The lattice parameter c of SiC (P6_3mc) should come to 10.13 Å, within 0.01 Å. The pressure that achieves this is sought with MEAM in LAMMPS 22 Jul 2025. Runs are possible only at 0, 5, 10 and 15 GPa.

The first run, at 0 GPa, gives 10.20 Å.

Because pressure usually shortens the lattice parameters, a value that is too high calls for a move toward 5 GPa. There the result is 10.13 Å. Here the search ends, since the result is within the tolerance.